The aim here is to find, among 14 gold-doped crystals, one with a substitution energy of 4.041 eV to within 0.200 eV. Each candidate gets its own PBE calculation in the unnamed plane-wave code, one after the other.

The table below collects the distance to the site's neighbours of each candidate, taken from earlier calculations.

```
candidate,crystal structure,defect,mean distance to neighbours (Å)
Zn2CdTe3,P3m1,"Au-doped, cell of 24 atoms",2.745
Zn2In2CdO6,R3m,"Au-doped, cell of 44 atoms",2.230
Ti2MnNiO6,R3,"Au-doped, cell of 40 atoms",2.522
Cu3HgC,R-3m,"Au-doped, cell of 35 atoms",2.791
PdPt5Si3,C2,"Au-doped, cell of 36 atoms",2.757
Ti3Pd5,P4/mmm,"Au-doped, cell of 32 atoms",2.797
AlNi,R-3m,"Au-doped, +1.6% biaxial strain in the (0001) plane, cell of 32 atoms",2.717
ZnAgPt2,P4/mmm,"Au-doped, cell of 32 atoms",2.889
Ni2PdPtSi4,Pm,"Au-doped, cell of 32 atoms",2.647
MgHgS2,P-4m2,"Au-doped, cell of 32 atoms",2.506
MgBe8CdCu2,P-4m2,"Au-doped, cell of 48 atoms",2.679
Al3CoNiPt,C2/m,"Au-doped, cell of 24 atoms",2.781
LuScPt2Bi2,R3m,"Au-doped, cell of 24 atoms",2.931
MgHfSi2O7,C2,"Au-doped, cell of 44 atoms",2.445
```

We lean on earlier results for gold-doped crystals, in which a larger distance to the site's neighbours mostly goes together with a lower substitution energy.

The first candidate is Au-doped Zn2CdTe3, and it gives 1.227 eV. The result is below the target, so the next pick has a smaller distance to the site's neighbours. That is Au-doped MgHgS2, with 2.506 Å, and it gives 1.412 eV. The value is too low, so we went for Au-doped Zn2In2CdO6, which has a smaller distance to the site's neighbours of 2.230 Å. It gives 4.040 eV. With that, we have found the crystal we wanted, and no further candidates need checking.